Pressure needed for a target lattice parameter a in Ni2Ir2SiGe3 (Pm)

Target: lattice parameter a of Ni2Ir2SiGe3 (Pm) at 5.379 Å ± 0.002 Å. Variable: pressure. Method PBEsol, program GPAW 26.7.0. Runs are available only at 0, 4, 8, 12 and 16 GPa.

Initial setting 0 GPa, result 5.418 Å. 8 GPa was chosen next because pressure usually shortens the lattice parameters and the value so far is too high. It gives 5.397 Å.

From a linear fit to the last two runs, target near 14.9 GPa. Closest setting 16 GPa gives 5.380 Å. That meets the tolerance. No further runs needed.